Target mean nearest-neighbour distance within crystals that contain sulfur: candidate search

From 12 crystals that contain sulfur, a crystal with a mean nearest-neighbour distance of 2.6660 Å, within 0.0100 Å, is to be found. Candidates are calculated singly with rev-vdW-DF2 in VASP. The candidates are listed with their known mean atomic mass.

```
candidate   structure  mean atomic mass (u)
PtMoS4          P-6m2                  69.9
CdSiS2          P-6m2                  51.2
TiS3           P2_1/m                  36.0
CdSnP2S6          R-3                  48.5
WSnSeS3          P3m1                  79.6
W3MoSeS7           Pm                  79.2
Ti2WS6          P-6m2                  52.4
ReMo3Te3S5       P3m1                  84.8
MgPbSeS        P6_3mc                  85.6
HfSn2Se4S2       P3m1                  88.4
ReMo3S8          Pmm2                  60.9
ReMoTe2S2      Pmn2_1                 100.2
```

Among crystals that contain sulfur, a higher mean atomic mass has mostly been found together with a larger mean nearest-neighbour distance in earlier calculations, and the search is guided accordingly.

The first candidate is CdSiS2, with a mean nearest-neighbour distance of 2.3734 Å. The result is too low. HfSn2Se4S2, whose mean atomic mass is higher at 88.4 u, follows and gives 2.6706 Å. This crystal is therefore the one that was sought, and the search ends.